## Crystals that contain zinc with a chosen minimum direct gap

Which of these 11 crystals that contain zinc has a minimum direct gap of 2.942 eV, within 0.080 eV? The minimum direct gap is calculated with TASK in GPAW, one candidate at a time. The structures used here come from an earlier relaxation with PBEsol.

For every candidate, the mean atomic mass is known in advance. Here it is:

| candidate | structure | mean atomic mass (u) |
|---|---|---|
| ZnTe | wurtzite | 96.49 |
| ZrZn2SiO6 | R3 | 34.61 |
| ZnPbS2 | Cm | 84.17 |
| SrZn2N2 | P-3m1 | 49.28 |
| Zn4TeS3 | Cm | 60.66 |
| ZnCd3Se4 | P3m1 | 89.81 |
| ZnCdSn2O6 | R3 | 51.12 |
| Zn2Cd2SeS3 | P3m1 | 66.34 |
| HgZnTe2 | P3m1 | 130.29 |
| ZnHgSe2 | P3m1 | 105.98 |
| HfZnN2 | I4_1/amd | 67.97 |

As a guide, earlier results show that crystals that contain zinc with a higher mean atomic mass mostly have a smaller minimum direct gap.

A first calculation for Zn2Cd2SeS3 yields a minimum direct gap of 2.732 eV. Too low. Moving to a lower mean atomic mass, the next choice is Zn4TeS3 (60.66 u), which yields 2.336 eV. Against the rule of thumb, Zn4TeS3 ends up further from the target. Clearly the mean atomic mass is not the only thing that matters here, so the search continues. Since the result is below the target, a crystal with a lower mean atomic mass comes next. ZnCdSn2O6, at 51.12 u, gives 2.894 eV. That matches 2.942 eV within the tolerance, so this crystal is the one sought, found after three runs.